## Candidates from crystals of space group R3m for a required minimum direct gap

The task is to pick out, from 10 crystals of space group R3m, a crystal whose minimum direct gap is 1.2 eV within 0.1 eV. Candidates are run one after another with PBEsol in GPAW 26.7.0.

The candidates and their volumes per atom, known from earlier runs:

| candidate | volume per atom (Å³) |
|---|---|
| NaInPI | 26.92 |
| Cd5Te4Se | 32.64 |
| K2Li2AsBr | 32.45 |
| SnSeS | 24.68 |
| Cu2IBr | 24.41 |
| KAsCO | 27.57 |
| TaCu3Te3Se | 24.43 |
| VInC2 | 13.63 |
| CsBrO3 | 19.74 |
| MgInAsSe | 27.35 |

Earlier results for crystals of space group R3m show that those with a larger volume per atom mostly have a smaller minimum direct gap. Used this to choose the next candidate. The first crystal calculated is TaCu3Te3Se, giving 1.6 eV. Too high, so next a crystal with a larger volume per atom: NaInPI (volume per atom 26.92 Å³), which gives 1.2 eV. This is the crystal sought (target 1.2 eV). Search stopped after two runs.